Calculations with CP2K at the LDA level are applied to 11 crystals of three elements, one at a time, to find a crystal whose bulk modulus is 73 GPa within 1 GPa.

Previous calculations have established the mean nearest-neighbour distance for each candidate, and the table that follows gathers these results.

```
candidate  structure  mean nearest-neighbour distance (Å)
Bi4Se5S         C2/m                                 2.87
Al2TeSe       P6_3mc                                 2.53
Sb2Te2Se         R3m                                 2.95
ZnHgS2        P6_3mc                                 2.35
Ge2TeSe           Pm                                 2.66
Hg5Se2S3       I-4m2                                 2.56
Al2InSb3       I-4m2                                 2.67
Ca2AlSb         Amm2                                 2.95
GeSb4Se4       P-3m1                                 2.81
ScInN2         P-4m2                                 2.09
Ge2SnS3         P3m1                                 2.60
```

Since earlier results for crystals of three elements show that those with a larger mean nearest-neighbour distance mostly have a lower bulk modulus, the mean nearest-neighbour distance of each candidate offered a guide to where its bulk modulus would lie. Beginning with Ge2SnS3, one obtains a bulk modulus of 54 GPa. Too low a result leads next to Al2TeSe, whose mean nearest-neighbour distance of 2.53 Å is smaller, and the calculation gives 29 GPa. Contrary to the guiding rule, the result for Al2TeSe lies further from the target, so factors other than the mean nearest-neighbour distance also play a part. As the result falls short of the target, the search turns to a crystal with a smaller mean nearest-neighbour distance, namely ScInN2 (2.09 Å), and obtains 150 GPa. A straight line through the last two points indicates a mean nearest-neighbour distance of about 2.37 Å, and ZnHgS2, whose mean nearest-neighbour distance of 2.35 Å is the nearest among the rest, returns 73 GPa. This crystal is therefore the one that was sought, and the search ended there.